# Status of the search among crystals of four elements for a wanted elastic constant C13

My aim is a crystal among 13 crystals of four elements with an elastic constant C13 of 142.41 GPa, give or take 5.00 GPa. I run SevenNet-l3i5 calculations in SevenNet for one candidate after another.

The table below gives the volume per atom of each candidate, as known from earlier calculations.

```
candidate,structure,volume per atom (Å³)
LiSiBSe4,I-4,22.63
ZrSn2PbO6,P4/mmm,15.21
TiSi2SnO8,I-4m2,10.46
Sr3NbAlO7,I4mm,13.68
Zr2TiSiO8,I-4m2,12.00
Sc4AlGeC2,P-6m2,17.24
LaTi2BiO6,P4/mmm,12.40
SnPbTeO2,I4mm,19.96
Zn2CdHgS4,P3m1,23.36
LiLaRu2O6,P4/mmm,12.32
Li4Mg2GaAu,R3m,17.37
NbCo3Cu3Os,P-4m2,12.42
ScFeBi2O6,R3,13.45
```

Earlier results for crystals of four elements show that those with a larger volume per atom mostly have a lower elastic constant C13, and I used this to guide my choice. First I calculated Li4Mg2GaAu, and the elastic constant C13 is 25.68 GPa. Since the result is too low, I moved to TiSi2SnO8, whose volume per atom is smaller at 10.46 Å³. The result is 155.13 GPa. From a linear estimate over the last two runs, the volume per atom should be about 11.14 Å³. The closest remaining candidate is Zr2TiSiO8 at 12.00 Å³, which gives 137.62 GPa. With this result, I have found the crystal I was looking for, after three runs.